To locate the biaxial strain in the (0001) plane at which Nb7Co6 (R-3m) attains a density of 8.97 g/cm³ within 0.02 g/cm³, we performed PET-MAD-S 1.6 calculations in UPET 0.3.1 at several settings. Only the settings -2, -1, 0, +1 and +2 % are admissible in the runs, which means that the search proceeds over these values alone.

A first calculation at 0 % gives a value of 9.01 g/cm³. As the current result is too high and stretching a crystal usually lowers its density, the search continues on the side this indicates, with +2 %. That run gives 8.81 g/cm³. The target is enclosed by the values at 0 % and +2 %. A run at the intermediate setting +1 % gives 8.91 g/cm³. No available setting meets the tolerance. The target of 8.97 g/cm³ lies between the results for the neighbouring settings 0 % and +1 %, but neither comes close enough. The closer of the two is 0 %, with 9.01 g/cm³, and a straight line between the two results reaches the target at about +0.4 %.

Below, the runs are listed one by one in the order in which they were made.

| strain (%) | density (g/cm³) |
|---|---|
| 0 | 9.01 |
| 2 | 8.81 |
| 1 | 8.91 |